At which biaxial strain in the (111) plane does the strain normal to the plane of CsCl (CsCl type) come to −0.411 %, within 0.080 %? To answer this, PET-MAD-S 1.6 calculations are run in UPET 0.3.1 at several settings. No run can be made at settings other than -1.5, -0.75, +0.75 and +1.5 %.

A first run is made at −0.75 %. It gives 0.234 %. So far the value is too high. It is known that a crystal that is stretched in a plane usually gets thinner across it, and this points to +1.5 % as the next setting. The run there returns −0.833 %.

A linear estimate from the last two results places the target near +0.61 %. The next run is therefore at +0.75 %, the closest setting available, and it gives −0.363 %. With −0.363 % at +0.75 %, the target is met, and the search ends after three runs.